The question addressed here is which of 10 crystals of three elements has a density of 2.86 g/cm³, within 0.30 g/cm³. The density is calculated with SevenNet-l3i5 in SevenNet for one candidate at a time. The mean atomic mass of each candidate is already known and is listed in the table below.

| candidate | mean atomic mass (u) |
|---|---|
| LaWSb3 (Pbcm) | 137.61 |
| MgBe3O4 (Cm) | 14.42 |
| ZnCoTe2 (P-3m1) | 94.88 |
| Cu2AuSn (Heusler) | 110.69 |
| Co3Ni2Ag (P-3m1) | 67.01 |
| TiSi2O6 (C2) | 22.23 |
| VPb2O4 (I4/mmm) | 75.62 |
| ZnFe5O8 (F-43m) | 33.76 |
| Si8Ge3C5 (Pm) | 31.41 |
| Na2OsSe4 (P-62m) | 78.87 |

Among crystals of three elements, a higher mean atomic mass has mostly gone together with a higher density in earlier results, which provides a guide for the search.

The search opens with Na2OsSe4, for which the density comes to 5.74 g/cm³. Since this is too high, a crystal with a lower mean atomic mass is taken next: ZnFe5O8, with a mean atomic mass of 33.76 u, which gives 4.96 g/cm³. With the value too high, the next choice is MgBe3O4, which has a lower mean atomic mass of 14.42 u and gives 2.91 g/cm³. This is accordingly the crystal that the search set out to find.